The lattice parameter c of Cd (hcp) as a function of pressure, with a search for a target value

For Cd (hcp), I want the pressure that puts the lattice parameter c at 5.2900 Å, within 0.0100 Å. The runs use LDA in CP2K 2026.2. The available settings are 0, 2, 4 and 6 GPa, and I have no runs between them.

The run at 0 GPa comes first and gives 5.4385 Å. The value so far is too high. Since pressure usually shortens the lattice parameters, I moved to 4 GPa, which gave 5.2870 Å. This falls within the tolerance, so I ended the search. Between the runs, interpolation gives about 3.92 GPa for exactly 5.2900 Å.